Thickness of a film with (100) faces as a control on the electron affinity of Li3AgBrCl3 (I4mm)

Calculations with PBE in GPAW with local orbitals are used to determine the thickness of a film with (100) faces at which Li3AgBrCl3 (I4mm) has an electron affinity of 3.005 eV, to within 0.007 eV. It should be kept in mind that the calculations were restricted to 5.2, 7.8, 10.3 and 12.9 Å.

The first run, at 5.2 Å, gives 2.925 eV. With the extreme setting already giving too low a value, the search can only proceed in one direction. The next run therefore uses 10.3 Å, and the value it gives is 3.059 eV. Since the results at 5.2 Å and 10.3 Å bracket the target, we try 7.8 Å, which lies between them, and obtain 3.002 eV. The value falls within the tolerance, and the search stops here, having used three runs.